Goal: find the biaxial strain in the (0001) plane at which Si (P6_3/mmc) has a minimum direct gap of 0.917 eV (±0.050 eV). All runs used SCC-DFTB in DFTB+. Runs are only available at 0, +1.5, +3 and +4.5 %.

The first run, at +3 %, gives 0.796 eV. That falls short, and the direction isn't clear from one run. At +4.5 % I get 0.484 eV. Wrong direction, so next is +1.5 % on the other side: 1.067 eV. There is no setting that hits 0.917 eV. It falls between the results of the adjacent settings +1.5 % and +3 %, both outside the tolerance. Closest: +3 %, with 0.796 eV. By linear interpolation the target corresponds to about +2.3 %.